Screening films with (11-20) faces for a wanted value of the electron affinity

This experiment searches 11 films with (11-20) faces for an electron affinity of 3.625 eV, allowing 0.100 eV either way. Each candidate is calculated separately with r2SCAN+rVV10, using the unnamed code. The table below summarises the band gap for each candidate, taken from earlier calculations.

| candidate | crystal structure | film | band gap (eV) |
|---|---|---|---|
| LaY3O6(11-20) | P3m1 | 5.6 Å | 2.97 |
| ZnMoN2(11-20) | P6_3/mmc | 4.3 Å | 0.25 |
| Si3PbC4(11-20) | P3m1 | 8.1 Å | 0.38 |
| In2O3(11-20) | R-3c | 8.3 Å | 1.13 |
| SrCaCu2P2(11-20) | P-3m1 | 6.0 Å | 0.67 |
| Y2ZnNiO6(11-20) | R-3 | 10.9 Å | 0.87 |
| MgZn2Te3(11-20) | P3m1 | 8.9 Å | 2.53 |
| Si2Sn(11-20) | P3m1 | 8.3 Å, H-capped | 1.38 |
| RbPb2AsBr2(11-20) | P-6m2 | 4.3 Å | 1.57 |
| Pb5Te3Se2(11-20) | R-3m | 4.5 Å | 1.52 |
| MgZn3O4(11-20) | P3m1 | 4.9 Å | 2.26 |

A guide for the search comes from earlier results for films with (11-20) faces. Within this group, a larger band gap mostly goes with a smaller electron affinity. The first run is for In2O3(11-20) and gives 5.732 eV. The result lies above the target, which points to a larger band gap. The next candidate is MgZn2Te3(11-20), with 2.53 eV, and it gives 3.130 eV. From the last two points, a straight line suggests a band gap of about 2.26 eV. Among those left, MgZn3O4(11-20) is closest at 2.26 eV. Its result is 3.657 eV. The deviation is within the tolerance. The crystal sought has therefore been found after three runs.